At what biaxial strain in the (0001) plane does TaSiC2 (P3m1) have a volume per atom of 12.106 Å³, within 0.010 Å³? This is determined by calculation, using PET-OMat-S in UPET 0.3.1. Only the settings -1.5, -1, -0.5 and 0 % are available for calculation.

The initial run was made at 0 % and gave 12.371 Å³. It is known that stretching a crystal usually gives it more volume. As the present value is too high, the next run uses -0.5 %, which returns 12.284 Å³. A straight line through the last two runs suggests -1.52 %. The nearest setting that can be used is -1.5 %, giving 12.100 Å³. The value falls within tolerance, which concludes the search after three runs.